## Finding the biaxial strain in the (001) plane that gives V4GaS8 (F-43m) a prescribed volume per atom

At what biaxial strain in the (001) plane does the volume per atom of V4GaS8 (F-43m) come to 16.382 Å³? A result within 0.030 Å³ is accepted, and each run is made with PBEsol in VASP 6.6.1. Only a limited set of settings is available for the calculations, namely -1.5, -0.75, 0, +0.75 and +1.5 %.

A starting value of 16.526 Å³ is obtained at 0 %. The next setting is fixed by the observation that stretching a crystal usually gives it more volume. As the present value is too high, the run is made at −1.5 %. It gives 16.232 Å³. A straight line through the last two runs reaches the target at about −0.73 %. The nearest available setting is −0.75 %, which gives 16.379 Å³. The result agrees with the target within the tolerance, so the search is stopped after three runs.